The aim of this part of the work was to locate the pressure for which the minimum direct gap of LiNbO3 (R-3c) equals 2.655 eV within a tolerance of 0.008 eV. The calculations were carried out with PBEsol in Quantum ESPRESSO. Since runs are possible only at 0, 4, 8, 12 and 16 GPa, the answer is restricted to these values.

The first calculation, at 8 GPa, gives 2.737 eV. With the value above the target and only one run available, we probed the dependence with a calculation at 16 GPa, which gives 2.808 eV. Drawing a straight line through the last two points suggests that the target is reached at roughly -1.2 GPa. At the nearest available setting, 0 GPa, the calculation yields 2.655 eV. This value lies within the tolerance, so the search was complete after three runs.